## Data for crystals of space group Pmma: locating a given volume per atom

Which of 8 crystals of space group Pmma has a volume per atom of 30.1 Å³, within 0.6 Å³? To answer this, the volume per atom is calculated for one candidate at a time with HSE06 in VASP. For every candidate, the mean atomic mass is known in advance:

```
candidate  mean atomic mass (u)
AgHgSI                      117
SnSiO4                       35
AlHgNO                       64
KNaNb2O6                     34
ZrTiO4                       34
AgHgSCl                      94
Ba2SO                        81
SiSn                         73
```

In earlier results for crystals of space group Pmma, a larger volume per atom was mostly found where the mean atomic mass was higher. This relation, limited to crystals of space group Pmma, is used to select candidates. The search starts with KNaNb2O6, which gives 12.4 Å³. The result is below the target, which points to a crystal with a higher mean atomic mass. AgHgSI, whose mean atomic mass is 117 u, gives 30.5 Å³. The search therefore ends here, after two runs, with this crystal as the answer.